Tuning the lattice parameter a of NiPt2IrSi4 (Pm) by pressure

This section finds the pressure at which the lattice parameter a of NiPt2IrSi4 (Pm) comes to 5.42 Å, within 0.01 Å, using calculations with MACE-MPA-0 in MACE. Calculations are available only at 0, 4, 8 and 16 GPa.

At 8 GPa, the first calculation gives 5.36 Å. The value found up to this point is too low. Pressure usually shortens the lattice parameters, so the search moves to 0 GPa, where the result is 5.42 Å. That is close enough to the target of 5.42 Å, and the search stops here.